## Candidates for a given formation energy among crystals of space group Pmm2

The question addressed is which of 11 crystals of space group Pmm2 has a formation energy of -0.414 eV/atom, within 0.100 eV/atom. The formation energy is calculated one candidate at a time with PBEsol in SIESTA. The following table lists the mean nearest-neighbour distance of the candidates, taken from earlier calculations.

```
candidate	mean nearest-neighbour distance (Å)
Ag3Au3Sb2	2.8973
CuAsPI	2.5239
GaTlAsP	2.4819
CdSnTeSe	2.8447
BaZr2PbO6	2.1904
Al3InAs3P	2.4416
Sc6AlInN8	2.1913
Mn2FePd4Pt	2.6490
Mn2FeNi4Pt	2.4908
Al5NiAg2	2.5997
Ba2ScNbO6	2.1479
```

The selection is guided by a trend seen in earlier results for crystals of space group Pmm2: where the mean nearest-neighbour distance is larger, the formation energy is mostly higher as well.

A first calculation was made for Mn2FePd4Pt, giving -0.179 eV/atom. Since the result was too high, Al5NiAg2 was chosen next for its smaller mean nearest-neighbour distance of 2.5997 Å. A value of -0.099 eV/atom was obtained. With Al5NiAg2, the result moved in the wrong direction, contrary to the rule of thumb. The mean nearest-neighbour distance alone is evidently not decisive, and the search was carried on. Since the result was too high, CuAsPI was chosen next for its smaller mean nearest-neighbour distance of 2.5239 Å. A value of 0.340 eV/atom was obtained. The result for CuAsPI moved away from the target, against the rule of thumb, so the mean nearest-neighbour distance is evidently not all that counts. The search was continued. Since the result was too high, Al3InAs3P was chosen next for its smaller mean nearest-neighbour distance of 2.4416 Å. A value of -0.405 eV/atom was obtained. The target of -0.414 eV/atom is met by this crystal, so the search is ended here.